### Target work function among films with (11-20) faces that contain silicon

Among 12 films with (11-20) faces that contain silicon, I search for a work function of 3.09 eV within 0.06 eV, using PBE in GPAW 26.7.0 for one candidate after another.

Earlier calculations provide the mean nearest-neighbour distance for each candidate, as follows.

```
candidate            crystal structure                     film  mean nearest-neighbour distance (Å)
Ti4PdSi(11-20)                   P-6m2                    6.7 Å                                 2.56
CoNi2Si6(11-20)                  P-3m1                    3.8 Å                                 2.31
WSiC2(11-20)                       R3m                    7.8 Å                                 1.90
Ba2Ca3Al5Si5(11-20)                  –  10 Å, Ba at the surface                                 2.69
SiPbC2(11-20)                     P3m1                    8.5 Å                                 2.00
CaYAl4Si4(11-20)                     –    8 Å, Y at the surface                                 2.59
CoNiSi2As2(11-20)                  R3m                    4.1 Å                                 2.27
ZnCo3Si5(11-20)                   P3m1                    5.7 Å                                 2.31
SrCaSi4(11-20)                       –   8 Å, Sr at the surface                                 2.65
PdPtSi4(11-20)                    R-3m                    8.7 Å                                 2.50
ZrSiC2(11-20)                   P6_3mc                    5.0 Å                                 1.92
TiNiSi4(11-20)                    R-3m                    3.7 Å                                 2.32
```

In earlier results for films with (11-20) faces that contain silicon, the work function mostly falls as the mean nearest-neighbour distance rises, so a larger mean nearest-neighbour distance points to a smaller work function. I picked candidates on that basis.

1. For TiNiSi4(11-20), the first candidate, I get 4.33 eV.
2. To bring the value down, I pick Ba2Ca3Al5Si5(11-20), with a larger mean nearest-neighbour distance (2.69 Å), and get 3.07 eV.

The target is met by Ba2Ca3Al5Si5(11-20), at 3.07 eV, after two runs.